To identify which of 13 crystals of space group Pm reaches a band gap of 1.2 eV within 0.2 eV, the band gap is calculated candidate by candidate with HSE06@PBE as implemented in GPAW 26.7.0. The calculations were carried out on structures that had already been relaxed with PBEsol.

The table below lists the known mean atomic mass of each candidate.

| candidate | mean atomic mass (u) |
|---|---|
| Si2SnPbO8 | 42.5 |
| AlGaIn6P8 | 64.6 |
| AlGa2BAs4 | 59.6 |
| Ba2SeSO6 | 48.2 |
| La2BrCl5 | 66.9 |
| Cd2SeSO6 | 43.2 |
| GaAlSb2 | 85.1 |
| KNbO3 | 36.0 |
| Zn4SeS3 | 54.6 |
| Ge2SeSO6 | 35.2 |
| AlGa2InAs3P | 67.1 |
| Al3GaAs3P | 50.8 |
| NaLaZn3CdP4 | 59.4 |

In earlier results for crystals of space group Pm, crystals with a higher mean atomic mass were mostly found to have a smaller band gap, and this was taken into account in choosing the next candidate.

1. The first crystal examined is Cd2SeSO6, and its band gap is 3.8 eV.
2. The value is too high, and La2BrCl5, having a higher mean atomic mass of 66.9 u, is therefore examined. It gives 6.3 eV.
3. The value for La2BrCl5 does not follow the rule of thumb and lies further from the target. Other factors besides the mean atomic mass must therefore play a role, and the search goes on. To lower the result, a crystal with a higher mean atomic mass is selected: GaAlSb2 (85.1 u). Its calculation yields 1.1 eV.

The target of 1.2 eV is reached within the tolerance, and the search was completed after three runs with this crystal.